## Reaching a target lattice parameter c in MoC (WC type) by varying the share of Mo replaced by Fe

Which share of Mo replaced by Fe gives MoC (WC type) a lattice parameter c of 2.75 Å, within 0.01 Å? We find out by calculation with PBEsol in VASP. Runs are available only at 0, 5.56, 12.5 and 25 %.

We begin at 12.5 %. The result is 2.78 Å.

The value lies above the target. One point does not fix the direction. So we try 25 % next, which gives 2.75 Å.

The result is close enough to 2.75 Å. The search is complete after two runs.